Question: which of these 11 films with (100) faces reaches a minimum direct gap of 0.70 eV, within 0.10 eV? I answer it by calculating candidates one by one with PBE in VASP 6.6.1. Here is the mean nearest-neighbour distance of each candidate as known from earlier calculations.

\begin{tabular}{lrrr}
\hline
candidate & crystal structure & film & mean nearest-neighbour distance (Å) \\
\hline
SiO2(100) & P4\_2/mnm & 10.6 Å & 1.75 \\
MgTiO3(100) & C2/m & 12.7 Å & 1.87 \\
NaTaO3(100) & Cmcm & 7.2 Å & 1.98 \\
LiBeAs(100) & P4/nmm & 5.6 Å & 2.36 \\
GaInO3(100) & C2/m & 6.5 Å & 1.94 \\
AlIn2AsP2(100) & Imm2 & 8.3 Å & 2.45 \\
CdHg4Te5(100) & I-4m2 & 7.1 Å & 2.83 \\
Zn3Cd2TeSe4(100) & Imm2 & 6.3 Å & 2.53 \\
GaIn2As3(100) & Imm2 & 4.3 Å & 2.51 \\
LaLuS3(100) & P2\_1/m & 13.7 Å & 2.69 \\
HfGeO4(100) & I-4m2 & 7.7 Å & 1.88 \\
\hline
\end{tabular}

Among films with (100) faces, a larger mean nearest-neighbour distance has mostly gone with a smaller minimum direct gap in earlier results, and this guides my choice.

1. I start with SiO2(100), whose minimum direct gap comes out as 4.55 eV.
2. Too high. I move to a larger mean nearest-neighbour distance and choose CdHg4Te5(100) (2.83 Å), which gives 0.75 eV.

That matches the target of 0.70 eV within the tolerance, so I stop here.